We want to find the pressure at which Ge5PbC2 (P3m1) has a lattice parameter a of 3.2166 Å, to within 0.0100 Å. The calculations use PBEsol in CP2K. Only the settings 0, 4, 8 and 16 GPa can actually be computed here.

The first run, at 0 GPa, gives 3.3114 Å. So far the result is too high. We know that pressure usually shortens the lattice parameters. That points us to 8 GPa, and this run gives 3.2205 Å. This lands close enough to 3.2166 Å, and we stop.